The volume per atom of InAs (zinc blende) as a function of the uniaxial strain along z

Using the unnamed code with r2SCAN, we search for the uniaxial strain along z at which the volume per atom of InAs (zinc blende) equals 29.30 Å³ to within 0.03 Å³. We are restricted here to a fixed set of settings, namely 0, +0.5, +1, +1.5, +2, +2.5 and +3 %.

We begin at 0 %, which gives 28.51 Å³.
The result is too low. Physics helps with the next choice here: stretching a crystal usually gives it more volume. Following this, we move to +0.5 %, which gives 28.65 Å³.
By a linear estimate through the last two runs, the target lies near +2.82 %. The run at +3 %, the nearest available setting, gives 29.36 Å³.
The target lies between the results at +0.5 % and +3 %, so we try +2 %, which lies between them. It gives 29.08 Å³.
Since the target falls between the values at +2 % and +3 %, the next run is at +2.5 %, between these two settings. We obtain 29.22 Å³.
Since the neighbouring settings +2.5 % and +3 % give results on either side of the target of 29.30 Å³, and both fall outside the tolerance, the search cannot succeed with the settings available. The nearer result belongs to +3 %, at 29.36 Å³. Linear interpolation between the two suggests a setting of about +2.79 %.